### Finding the biaxial strain in the (010) plane that gives HfTi2WSi4 (Pm) a target volume per atom

The aim of this search is to find the biaxial strain in the (010) plane at which the volume per atom of HfTi2WSi4 (Pm) reaches 15.39 Å³, within 0.02 Å³. The question is answered with PBE calculations in VASP 6.6.1. Only the settings 0, +1, +2 and +3 % are available for the runs.

As a starting point, a run at 0 % yields 15.26 Å³.

Stretching a crystal usually gives it more volume, as is known from physics. With the current value too low, this fixes the side on which the next setting lies, and +1 % was therefore run. Its result was 15.40 Å³.

This is within the tolerance, and the search ends here after two runs.

An interpolation between the calculated points suggests that the value of 15.39 Å³ itself corresponds to about +0.93 %.